It is to be determined at which thickness of a film with (111) faces the electron affinity of K2PdCl6 (Fm-3m) is 5.629 eV, with a tolerance of 0.010 eV. PBE calculations in CP2K are used for this. The runs are limited to 5.7, 11.5, 17.2 and 23 Å, and no other settings can be calculated.

A first run was made at 11.5 Å, giving 5.566 eV. The result is too low. Since one run does not show which way to go, a second run was made at 23 Å, giving 5.661 eV. The target lies between the results at 11.5 Å and 23 Å, so 17.2 Å was tried next. It gave 5.630 eV. This agrees with the target of 5.629 eV within the tolerance. The search is therefore completed, after three runs.